The biaxial strain in the (001) plane at which the strain normal to the plane of Sn (diamond) equals -0.6 %, to within 0.1 %, is found by calculations in MACE with MACE-MPA-0. Runs can be carried out at -1, -0.5, +0.5 and +1 % and at no other setting.

Starting at -1 % gives 1.2 %.

The value so far is too high. Since a crystal that is stretched in a plane usually gets thinner across it, the next run uses +0.5 %. It gives -0.6 %. The deviation from the target -0.6 % is within the tolerance. The search ends here.